Choice of pressure for a target band gap in ZnCdH2F2 (Cmmm)

For ZnCdH2F2 (Cmmm) I look for the pressure that brings the band gap to 1.00 eV within 0.03 eV. The runs are optB88-vdW calculations done in SIESTA. The available settings are limited to 0, 5, 10 and 15 GPa. No other settings can be run.

I start at 0 GPa and obtain 1.29 eV.

I began at an extreme setting, and the value came out too high. That leaves the settings on a single side, and of these I take 10 GPa next. The result is 0.84 eV.

From the last two runs, a straight line points to about 6.4 GPa. At 5 GPa, the nearest available setting, the result is 1.02 eV.

With this value inside the tolerance, the search is complete after three runs.

Below, in order of execution, are all the runs covered in this entry.

```
pressure (GPa)  band gap (eV)
0                        1.29
10                       0.84
5                        1.02
```